**Tuning the mean nearest-neighbour distance of ZnAlGaO4 (Imma) by biaxial strain in the (100) plane**

Here we look for the biaxial strain in the (100) plane at which the mean nearest-neighbour distance of ZnAlGaO4 (Imma) equals 1.971 Å, within 0.002 Å, based on PBEsol calculations in VASP. Runs are available only at the following settings: 0, +1.5, +3 and +4.5 %.

The first calculation is done at +3 % and comes out at 1.961 Å. At this point the value is too low. We know that stretching a crystal usually moves its atoms apart. Following that, the next choice is +4.5 %, and the result is 1.970 Å. This result is close enough to the target of 1.971 Å, and the search stops after two runs.